The aim is to find the strain along [0001] under uniaxial stress at which the density of BaSi2 (CdI2 type) reaches 4.249 g/cm³, within 0.007 g/cm³, using r2SCAN calculations in VASP 6.6.1. Runs are possible only at the following settings: -2.4, -1.2, 0, +1.2 and +2.4 %.

The first run, at 0 %, gives 4.198 g/cm³. Our value at this stage is too low, and stretching a crystal usually lowers its density. The next setting is therefore -2.4 %, with a result of 4.267 g/cm³.

Next, -1.2 % is chosen because it lies between -2.4 % and 0 %, whose results enclose the target. It gives 4.232 g/cm³. The search ends without a setting that meets the tolerance. Results for the neighbouring settings -2.4 % and -1.2 % bracket 4.249 g/cm³, yet both miss it. Closest is -1.2 %, with 4.232 g/cm³, and linear interpolation places the target near -1.8 %.